The question was which biaxial strain in the (110) plane gave ZnCu2SiTe4 (I-42m) a density of 6.039 g/cm³, within 0.020 g/cm³. It was answered with calculations using PBEsol in VASP 6.6.1. Runs were possible only at the following settings: -3, -1.5, 0, +1.5 and +3 %.

A first calculation was made at 0 %. The result was 5.826 g/cm³. The current value was too low, and stretching a crystal usually lowers its density. Accordingly, −3 % was chosen as the next setting. Its run gave 6.032 g/cm³. The tolerance was met at this point, and the search ended.